Let me now determine at which biaxial strain in the (0001) plane the minimum direct gap of AlGaIn2O6 (R3) equals 3.705 eV to within 0.020 eV. I calculate it with HSE06@PBE, running GPAW 26.7.0. These values rest on structures that had already been relaxed, using PBEsol rather than the present method. For this question I work with the settings 0, +1, +2 and +3 % only, because those are the ones at which a run can be done.

To start, I take 0 % and get 3.984 eV. My first run used a setting at one end of the range, and the value came out too high. That leaves settings on one side only, so I try +2 % next, which gives 3.713 eV. This is near enough to 3.705 eV, and the search is finished.